The aim was to find the pressure at which the longitudinal speed of sound of Au (fcc) reached 3.8 km/s, within 0.1 km/s. This was done with PBEsol calculations in VASP 6.6.1. Runs could be performed only at 0, 3, 6 and 12 GPa.

At 0 GPa, the first run gave 3.3 km/s. Since the first run was at the limit of the range and gave too low a value, every remaining candidate lay on one side of it. The following run used 3 GPa and returned 3.4 km/s.

A straight line through the last two runs reached the target at about 15.0 GPa. The nearest available setting was 12 GPa, which gave 3.8 km/s. Since this fell within the tolerance, the search stopped after three runs.

The complete sequence of runs is summarised in the table that follows.

```
pressure (GPa)  longitudinal speed of sound (km/s)
0                                              3.3
3                                              3.4
12                                             3.8
```